Using the unnamed code with PBEsol, we searched for the biaxial strain in the (001) plane that brought the density of BaZr2SnO6 (Pmm2) to 6.050 g/cm³, within a tolerance of 0.006 g/cm³. Only the settings -1, -0.5, 0, +0.5 and +1 % were available for the calculations.

We started at -0.5 % and obtained 6.147 g/cm³. It is known that stretching a crystal usually lowers its density. As the current value was too high, 0 % was tried next and yielded 6.117 g/cm³.

A straight line through the last two runs reached the target at about +1.12 %. The nearest available setting, +1 %, gave 6.049 g/cm³. This value fell within the tolerance, so the search was concluded after three runs.